# Selecting a crystal by maximum zone-centre phonon frequency without LO shift from crystals of three elements

Among 9 crystals of three elements, one with a maximum zone-centre phonon frequency without LO shift of 314.59 cm⁻¹, within 7.00 cm⁻¹, was sought by calculating candidates in sequence with UPET and PET-OMat-S.

I list below the mean nearest-neighbour distance of the candidates, as known from earlier calculations.

| candidate | mean nearest-neighbour distance (Å) |
|---|---|
| Cr3SnO8 (Pmmm) | 1.95 |
| Zr3Ta3In4 (Amm2) | 2.83 |
| HfWSi4 (Amm2) | 2.57 |
| Ba2PbP2 (Cmc2_1) | 2.95 |
| TiTaRu2 (P2/m) | 2.66 |
| In2SbAs (Pmn2_1) | 2.73 |
| Ti3Al2W3 (R32) | 2.59 |
| InCu6Sn (Fm-3m) | 2.73 |
| CoNiPt2 (Cmmm) | 2.65 |

The choice was guided by earlier results for crystals of three elements, in which a larger mean nearest-neighbour distance mostly came with a lower maximum zone-centre phonon frequency without LO shift.

I began with HfWSi4, which gave 398.85 cm⁻¹. With the result too high, a larger mean nearest-neighbour distance was called for, and In2SbAs (2.73 Å) came next, giving 197.98 cm⁻¹. A straight line through the last two results put the target at a mean nearest-neighbour distance of about 2.64 Å. Of the remaining candidates, CoNiPt2 came nearest (2.65 Å) and gave 243.55 cm⁻¹. I estimated the required mean nearest-neighbour distance at about 2.53 Å with a straight line through the last two points. Ti3Al2W3, at 2.59 Å, was the closest match left and gave 312.24 cm⁻¹. This crystal is the one that was sought, and the search ended after four runs.